Search log for TiSnPb2O6 (P4/mmm): which pressure gives a mean nearest-neighbour distance of 2.1408 Å, with a tolerance of 0.0020 Å? Each point is a CHGNet 0.3.0 calculation in the chgnet package. Of all possible settings, only 0, 3, 6, 9 and 12 GPa can be used in a run.

A first run is made at 0 GPa and gives 2.1649 Å.

With the value too high and the fact that pressure usually brings the atoms closer together, 3 GPa is the next setting to run. It yields 2.1519 Å.

From the last two runs, a linear estimate gives roughly 5.6 GPa. The closest setting that can be run is 6 GPa, and it yields 2.1403 Å.

This meets the tolerance. Search finished.